This search looks for the biaxial strain in the (0001) plane that gives NbSeS (P-6m2) a mean nearest-neighbour distance of 2.534 Å, within 0.001 Å. Each run is a calculation with PBE+D3(BJ) in GPAW. The calculations could be run only at -1.5, -0.75, 0, +0.75 and +1.5 %.

A first run at 0 % returns 2.527 Å. The result is too low. Basic physics says that stretching a crystal usually moves its atoms apart. This makes +0.75 % the sensible next setting. It returns 2.532 Å.

The step helped, but it fell short. We go further, to +1.5 %. There the value is 2.537 Å. The search stops here with no setting that fits. Neighbouring settings +0.75 % and +1.5 % give results on either side of 2.534 Å. Neither is within the tolerance. Setting +0.75 % comes closest, with 2.532 Å. Linear interpolation puts the target at around +1.05 %.

Here are all the runs, in the order they were carried out.

| strain (%) | mean nearest-neighbour distance (Å) |
|---|---|
| 0 | 2.527 |
| 0.75 | 2.532 |
| 1.5 | 2.537 |